**Screening crystals that contain zinc by basal-plane Drude plasma energy**

Looking for a basal-plane Drude plasma energy of 3.8 eV within 0.2 eV among 13 crystals that contain zinc, calculating one candidate at a time with PBEsol in VASP.

Below is the volume per atom per candidate, as found in earlier calculations.

<table>
<tr><th>candidate</th><th>structure</th><th>volume per atom (Å³)</th></tr>
<tr><td>ZnNiCu2</td><td>P4/mmm</td><td>11.44</td></tr>
<tr><td>YZnSn</td><td>P6_3/mmc</td><td>21.72</td></tr>
<tr><td>Zr2Zn</td><td>I4/mmm</td><td>19.71</td></tr>
<tr><td>Na2Zn</td><td>I4/mcm</td><td>25.84</td></tr>
<tr><td>Zn3Ni</td><td>P4/mmm</td><td>12.76</td></tr>
<tr><td>ZnCu</td><td>R-3m</td><td>12.42</td></tr>
<tr><td>Ti3Zn2W</td><td>P4/mmm</td><td>15.28</td></tr>
<tr><td>Y3Zn2Pd</td><td>P4/mmm</td><td>21.39</td></tr>
<tr><td>YZn5</td><td>P6/mmm</td><td>16.25</td></tr>
<tr><td>Zn2Cu3Pd</td><td>P-3m1</td><td>12.61</td></tr>
<tr><td>ZnCu3Pd2</td><td>P-3m1</td><td>12.81</td></tr>
<tr><td>SrMg2ZnIn</td><td>I4mm</td><td>25.36</td></tr>
<tr><td>ZnNi</td><td>P4/mmm</td><td>11.50</td></tr>
</table>

For crystals that contain zinc, past results show volume per atom and basal-plane Drude plasma energy mostly moving in opposite directions: a larger volume per atom, a lower basal-plane Drude plasma energy. That steers the search.

We started with Zr2Zn. Its basal-plane Drude plasma energy comes out at 4.7 eV.

The last result is above the target, so the search moves to a larger volume per atom. YZnSn, with 21.72 Å³, gives 3.8 eV.

So this crystal is the one the search was after. Done after two runs.